Target: a band gap of 7.758 eV for Si2N2O (Cmc2_1), within 0.020 eV, reached by adjusting the strain along [100] under uniaxial stress. Each run is a GLLB-SC calculation in GPAW. Prior to these calculations, all structures had been relaxed with PBE. Runs are restricted to the settings -2, -1, 0, +1 and +2 %.

The first run is made at 0 %. Result: 7.880 eV. The result exceeds the target. To learn the direction, a second run is made at +1 %. It gives 7.767 eV. This result lies within the tolerance, so no further runs are needed. Total: two runs.